For CoPtRuSi6 (Imm2), the aim is to find the biaxial strain in the (100) plane at which the mean nearest-neighbour distance comes to 2.3348 Å within 0.0010 Å. Calculations with PBE, carried out in Quantum ESPRESSO, settle the matter. Only the settings -0.75, 0, +0.75 and +1.5 % are open to calculation, which means that the value in question has to be located within this fixed set.

We begin at +1.5 %, where the calculation gives 2.3598 Å. It is known that stretching a crystal usually moves its atoms apart. With the current value too high, this fixes the side on which the search must continue, and the run with +0.75 % returned 2.3510 Å. Drawing a straight line through the last two points, one expects the target near −0.63 %. The run at −0.75 %, the nearest setting to this, yields 2.3347 Å. This lies within the tolerance, and the search ends here.